Finding the thickness of a film with (110) faces that gives GaSb (zinc blende) a chosen mean nearest-neighbour distance

I want to find the thickness of a film with (110) faces at which GaSb (zinc blende) has a mean nearest-neighbour distance of 2.662 Å, within 0.001 Å. For this I use MACE-MPA-0 in MACE. I can only run the calculation at 4.3, 8.6, 13 and 17.3 Å, so I will restrict the search to these settings.

My first calculation is at 8.6 Å. It gives 2.657 Å. This falls short of the target. To see which way the value moves, I add a run at 17.3 Å and get 2.667 Å. One result at 8.6 Å and one at 17.3 Å enclose the target. The run at 13 Å, between the two, gives 2.662 Å. This is close enough to the target of 2.662 Å, and the search ends after three runs.